Choosing the pressure that gives Ba2TaBiO6 (R-3) a wanted band gap

The question here is at which pressure the band gap of Ba2TaBiO6 (R-3) reaches 3.667 eV, within 0.020 eV, and we answer it with HSE06@PBE calculations in GPAW. All crystal structures had been relaxed with PBEsol before these calculations were run. Now, runs can be done at 0, 3, 6, 9 and 12 GPa, but not at any other setting.

First we try 12 GPa. That gives 3.360 eV. An extreme setting was tried first, and its value is too low. The search therefore moves to the remaining side, starting with 9 GPa, which yields 3.434 eV. The linear estimate from the last two runs is about -0.4 GPa. We take 0 GPa, as close as we can get, which gives 3.660 eV. That does it: at 0 GPa we get 3.660 eV, which meets the target of 3.667 eV, after three runs.